## Biaxial strain in the (0001) plane needed to reach a target mean nearest-neighbour distance for MgZnO2 (R-3m)

At which biaxial strain in the (0001) plane does the mean nearest-neighbour distance of MgZnO2 (R-3m) reach 2.12 Å, within 0.01 Å? Calculations with rev-vdW-DF2 in CP2K answer this. At settings other than -4.5, -3, -1.5 and 0 %, no runs can be done.

With 0 % as the starting point, the value is 2.14 Å. The value so far is too high. Since stretching a crystal usually moves its atoms apart, the next run moves to -3 %, which gives 2.10 Å.

Following a straight line through the last two runs leads to about -1.5 %. At -1.5 %, nearest to that, the result is 2.12 Å. This falls within the tolerance, so the search for 2.12 Å ends with three runs.